Candidates among crystals of space group P-4m2 for a specified lattice thermal conductivity at 300 K

Question: which of 13 crystals of space group P-4m2 reaches a lattice thermal conductivity at 300 K of 53.1 W/(m K), within 3.0 W/(m K)? I compute candidates one by one using PET-OMat-S in UPET 0.3.1.

I start from the transverse speeds of sound of the candidates, which earlier calculations provide:

```
candidate  transverse speed of sound (km/s)
ScAl5N6                                5.43
SiC3                                   8.59
ZnBeS2                                 3.69
ScAlN2                                 4.35
In3AsP2                                2.46
ScInN2                                 3.00
YGaN2                                  2.58
GaBP2                                  4.51
Si7Sn                                  4.08
AlBAs2                                 3.79
Cd2TeSe                                1.62
Al2AsP                                 3.77
Al2CO                                  5.83
```

Earlier results for crystals of space group P-4m2 show that those with a higher transverse speed of sound mostly have a higher lattice thermal conductivity at 300 K. I use this to guide the choice.

The search begins with ScAlN2, with a lattice thermal conductivity at 300 K of 87.5 W/(m K). That is too high, so I turn to a crystal with a lower transverse speed of sound: ScInN2, at 3.00 km/s. It gives 56.0 W/(m K). The result is close enough to 53.1 W/(m K). I take this crystal as the answer.